# Volume per atom of Al2SbAs (R3m) as a function of biaxial strain in the (0001) plane

Using PBE in VASP 6.6.1, runs at several settings of the biaxial strain in the (0001) plane are made until the volume per atom of Al2SbAs (R3m) lies within 0.06 Å³ of 26.54 Å³. Calculations are available only at -1.5, -0.75, 0, +0.75 and +1.5 %.

The first run, at 0 %, gives 26.82 Å³. The value so far is too high. Since stretching a crystal usually gives it more volume, the next setting is -1.5 %, which gives 26.22 Å³. From a linear estimate through the last two points, the target lies at about -0.70 %. The run at the nearest available setting, -0.75 %, gives 26.52 Å³. The target value 26.54 Å³ is reached within the tolerance, which ends the search.